Using LDA in CP2K 2026.2, we search for the pressure that gives KNa2CuO2 (I4mm) a minimum direct gap of 2.421 eV, within 0.006 eV. The settings available for the runs were 0, 4, 8 and 12 GPa, and no others.

Starting with 12 GPa, we get 2.442 eV. Our first run used the outermost setting there is, and the value it gave is too high. That leaves just one side to explore, so we move on to 8 GPa, which yields 2.437 eV. The step helped but fell short, so we push on to 4 GPa. The result is 2.422 eV. With this result inside the tolerance, we can stop the search.